Among 10 crystals of space group P6_3/mmc, we look for a heat capacity at 300 K of 18.52 J/(K·mol of atoms), with a tolerance of 0.30 J/(K·mol of atoms). The heat capacity at 300 K is calculated with PBEsol in VASP, one crystal after another.

For guidance, the table below gives the known mean atomic mass of each candidate.

\begin{tabular}{lr}
\hline
candidate & mean atomic mass (u) \\
\hline
Au & 196.97 \\
Pt & 195.08 \\
LiNbS2 & 40.99 \\
Li3Sb & 35.65 \\
BaAgAs & 106.71 \\
BaAgBi & 151.39 \\
KAuTe & 121.22 \\
TiN & 30.94 \\
KZnAs & 59.80 \\
C & 12.01 \\
\hline
\end{tabular}

Among crystals of space group P6_3/mmc, a higher mean atomic mass has in earlier results mostly gone with a higher heat capacity at 300 K, and we use this to pick the next candidate.

The search begins with LiNbS2. Its calculated heat capacity at 300 K is 21.58 J/(K·mol of atoms).

This is too high, so we go to a crystal with a lower mean atomic mass: C, whose mean atomic mass is 12.01 u. It gives 6.33 J/(K·mol of atoms).

From the last two results, a linear estimate suggests a mean atomic mass of about 35.17 u. We take Li3Sb, the nearest remaining crystal at 35.65 u, and get 22.26 J/(K·mol of atoms).

Linear estimation from the last two results points to a mean atomic mass of about 30.10 u. Next is TiN, closest at 30.94 u, giving 18.55 J/(K·mol of atoms).

This crystal is the one we were looking for.